Which of the crystals that contain germanium meets a target shear modulus

Here we search 14 crystals that contain germanium for a shear modulus of 51.2 GPa, to within 2.0 GPa. Each candidate is calculated in turn with PET-OMat-S, using UPET.

For every candidate, earlier calculations provide the volume per atom, listed below.

```
candidate    structure  volume per atom (Å³)
Si3Ge2C3          Fmm2                  13.4
Si7GeSn4            Cm                  25.4
PdIrGe2         P2_1/c                  16.3
SiGe                R3                  21.9
Pd2GePb         Pmn2_1                  19.3
Ge3PbTe2SeS         Pm                  27.5
Sr4Ca4Ge3Sn         Pm                  32.1
CoNiSiGe        P2_1/m                  12.7
Mn3Ni3Ge2         Amm2                  11.8
Si5Ge3            Pmm2                  21.5
Mg2SiGeP4          I-4                  21.9
Ni2Pt2SiGe        P4mm                  13.4
SiGeSn2N4           Cm                  13.7
Ca4SiGe7           R3m                  24.3
```

Earlier results for crystals that contain germanium show that those with a larger volume per atom mostly have a lower shear modulus, which helps guide the choice. Candidate one is SiGeSn2N4, and it gives 80.5 GPa. Too high, so the next pick has a larger volume per atom. That is Si5Ge3, at 21.5 Å³, and it comes out at 54.2 GPa. That is too high, so a crystal with a larger volume per atom is next: SiGe, whose volume per atom is 21.9 Å³. It gives 51.8 GPa. That matches 51.2 GPa closely enough, so this crystal is the one.